Among 14 crystals of space group Pmm2, a crystal with a shear modulus of 31.9 GPa, within 6.0 GPa, was sought. Candidates were calculated one after another with MACE-MPA-0 in MACE. The volume per atom of each candidate was known from earlier calculations and is listed in the table below.

```
candidate      volume per atom (Å³)
NiCu4PdSn2                    14.45
V2W2CN3                        9.53
Ti2Al6Co2NiCu                 13.63
In2Cd3Pt3                     18.88
In3Au3Sb2                     26.25
TaNbCo5Ru                     12.65
Ca2ScTaO6                     13.61
Zr4Hf3Pb                      23.14
Ti2CuPd                       15.01
Ta2WMoP4                      14.76
NbMoN2                        10.47
SnPb7                         41.67
Co5Re3                        12.46
Al8AsP7                       20.97
```

For crystals of space group Pmm2, earlier results showed that the shear modulus was mostly lower where the volume per atom was larger. The search made use of this.

The first candidate was Ti2Al6Co2NiCu, with a shear modulus of 64.7 GPa.

The result exceeded the target, and In2Cd3Pt3, whose volume per atom was 18.88 Å³, was chosen for its larger volume per atom. It gave 16.2 GPa.

A straight line through the last two results put the target at a volume per atom of about 17.18 Å³. Of the remaining candidates, Ti2CuPd (15.01 Å³) came nearest and gave 31.8 GPa.

The result matched the target of 31.9 GPa within the tolerance, so this crystal was the one sought.